The question here is which of 9 crystals that contain lead has an effective hole mass of 0.790 mₑ, within 0.040 mₑ. The effective hole mass is calculated one candidate at a time with mBJ in VASP. Structural relaxation had been done separately, with PBEsol, prior to the calculations reported here.

The table below gives the band gap of the candidates, as obtained in earlier calculations.

| candidate | structure | band gap (eV) |
|---|---|---|
| GePbSeS | R3m | 0.5 |
| Hf2TiPb3O9 | P3m1 | 3.4 |
| MgZnPbS3 | P3m1 | 1.6 |
| PbS2O5 | P2_1/c | 5.2 |
| Zr2TiSnPb4O12 | I4mm | 3.3 |
| Hf2SiPbO8 | I-4m2 | 3.4 |
| HfSnPb2O6 | I4mm | 3.4 |
| HfSnPb2O6 | I4/m | 3.4 |
| Si2Ge3PbN8 | C2 | 2.3 |

For crystals that contain lead, previous results indicate that the effective hole mass is mostly larger where the band gap is larger. This trend is used to choose candidates.

The search begins with PbS2O5. Its calculated effective hole mass is 1.786 mₑ. To bring the value down, we go to a smaller band gap. The candidate Zr2TiSnPb4O12, at 3.3 eV, gives 0.746 mₑ. This is too low, so a crystal with a larger band gap is next: Hf2TiPb3O9, whose band gap is 3.4 eV. It gives 0.754 mₑ. This is the crystal that was looked for, so the search ends here.